# Biaxial strain in the (001) plane as a route to a target in-plane stress in HfTi6N7 (I4/mmm)

At what biaxial strain in the (001) plane does the in-plane stress of HfTi6N7 (I4/mmm) reach −7.822 GPa within 1.000 GPa? Runs with r2SCAN in VASP settle this. Calculations are available only at -2, -1, +1 and +2 %, so the answer must be chosen from these settings.

The search begins at −2 % with a value of −15.464 GPa. The value so far is too low. Since more stretching needs more tensile stress, the next run uses +1 %, which gives 6.276 GPa.

A straight line through the last two runs reaches the target near −0.9 %. The nearest available setting, −1 %, gives −7.185 GPa. With this result inside the tolerance, the search stops.

All runs discussed so far are collected in the following table in chronological order.

| strain (%) | in-plane stress (GPa) |
|---|---|
| −2 | −15.464 |
| 1 | 6.276 |
| −1 | −7.185 |